### What biaxial strain in the (0001) plane gives AlB3P2N2 (P3m1) the wanted in-plane stress

I want the biaxial strain in the (0001) plane at which AlB3P2N2 (P3m1) has an in-plane stress of -12.2 GPa, to within 2.0 GPa. The runs are PBE+D3(BJ) calculations in VASP. I can only run the calculations at -2.4, -1.2, +1.2 and +2.4 %.

Run 1, at -2.4 %, gives -16.1 GPa. The last result is too low, and more stretching needs more tensile stress. I therefore chose -1.2 % as the next setting. Result: -7.9 GPa. No setting reaches -12.2 GPa within the tolerance. The neighbouring settings -2.4 % and -1.2 % give results on either side of it, but neither is close enough. The closest is -2.4 %, at -16.1 GPa. A straight line between the two results reaches -12.2 GPa at about -1.8 %.